### A search of crystals that contain bismuth for a given bulk modulus

The task is to find, among 9 crystals that contain bismuth, one with a bulk modulus of 43.83 GPa, within 4.00 GPa. Candidates are calculated one by one with PET-OMat-S in UPET 0.3.1.

The table lists the mean nearest-neighbour distance of each candidate from earlier calculations.

| candidate | structure | mean nearest-neighbour distance (Å) |
|---|---|---|
| Tl2BiSbTe4 | C2/m | 3.2089 |
| Zr2Co2BiSb | R3m | 2.6342 |
| LaMnBiAs | I4/mmm | 2.8939 |
| Al5BiSb4 | R3m | 2.7037 |
| Al5Bi2Sb3 | R3m | 2.7196 |
| KMgBi | P4/nmm | 3.2577 |
| GaRu2Bi | P2_1 | 2.6012 |
| GaAuBi2 | P3m1 | 2.7946 |
| LaAl2BiO6 | P4/mmm | 2.0539 |

Earlier work on crystals that contain bismuth links mean nearest-neighbour distance to bulk modulus. A larger mean nearest-neighbour distance mostly comes with a lower bulk modulus. The choice of candidates follows this.

GaAuBi2 is calculated first and gives 37.26 GPa.

Too low. Next comes Al5Bi2Sb3, whose mean nearest-neighbour distance is smaller at 2.7196 Å. Its result is 43.74 GPa.

This crystal is the one we were looking for. The search ends after two runs.